### Control of Fermi velocity in Al2Cu (I4/mmm) by pressure

This section searches for the pressure that gives Al2Cu (I4/mmm) a Fermi velocity of 11.11 ×10⁵ m/s, with a tolerance of 0.02 ×10⁵ m/s. All runs use PBE, as implemented in SIESTA. The crystal structures were relaxed beforehand with PBEsol. Calculations are available only at 0, 3, 6, 9 and 12 GPa.

The first run, at 3 GPa, gives 11.38 ×10⁵ m/s. This exceeds the target. A second run at 6 GPa is needed to find the direction, and it gives 11.28 ×10⁵ m/s. A straight line through the two latest runs meets the target at roughly 11.1 GPa. The next run is therefore at 12 GPa, the nearest available setting, giving 11.11 ×10⁵ m/s. With this result inside the tolerance, the search is complete after three runs.